There are 11 crystals that contain sulfur to choose from, and the goal is a transverse speed of sound of 2.410 km/s within 0.040 km/s. Candidates are calculated in turn with PET-MAD-S 1.6 in UPET 0.3.1. The mean atomic mass is already known for every candidate and is listed below.

| candidate | structure | mean atomic mass (u) |
|---|---|---|
| Mg3CdSeS3 | Pmm2 | 45.1 |
| LiSbS3 | R3c | 45.0 |
| MgCd3Se2S2 | P3m1 | 72.9 |
| ZnCd4SeS4 | Cm | 72.2 |
| Sb2Te2S | P2_1/m | 106.2 |
| Mg4TeSeS2 | Pm | 46.0 |
| Cd2Hg2SeS3 | Pmm2 | 100.1 |
| PtSnS4 | Imma | 73.7 |
| BaW2S6 | C2/m | 77.5 |
| CuAg5As2S8 | C2 | 63.1 |
| CdS | wurtzite | 72.2 |

In earlier results for crystals that contain sulfur, the mean atomic mass and the transverse speed of sound mostly move in opposite directions. A higher mean atomic mass therefore points to a lower transverse speed of sound, and that guides the choice.

Starting with PtSnS4, the calculated transverse speed of sound is 2.316 km/s. Too low. The next candidate is ZnCd4SeS4, whose mean atomic mass is lower at 72.2 u, and it gives 1.929 km/s. The result for ZnCd4SeS4 moved away from the target, against the rule of thumb, so the mean atomic mass is not all that matters here. The search goes on. To bring the value up, the next candidate has a lower mean atomic mass: Mg4TeSeS2 (46.0 u). The result is 2.407 km/s. This is close enough to 2.410 km/s, and the search ends here after three runs.